**The mean nearest-neighbour distance of Ca2PtO4 (Pbam) as a function of thickness of a film with (100) faces**

Calculations with r2SCAN, run in the unnamed plane-wave code, are used to locate the thickness of a film with (100) faces at which the mean nearest-neighbour distance of Ca2PtO4 (Pbam) comes to 2.1011 Å, with a tolerance of 0.0020 Å. Calculations are available at 5.7, 8.6, 11.4 and 14.3 Å and at no other settings.

The first run, at 8.6 Å, gives 2.0869 Å. This is too low. Since a single run does not show in which direction to move, a second run is made at 5.7 Å. It gives 2.0685 Å. Because that step led away from the target, the next run goes to the other side, at 11.4 Å. It gives 2.0947 Å. Since the value moved towards the target without getting there, 14.3 Å, further in the same direction, is tried next and gives 2.1009 Å. Here the result agrees with the target of 2.1011 Å to within the tolerance, and the search closes after four runs.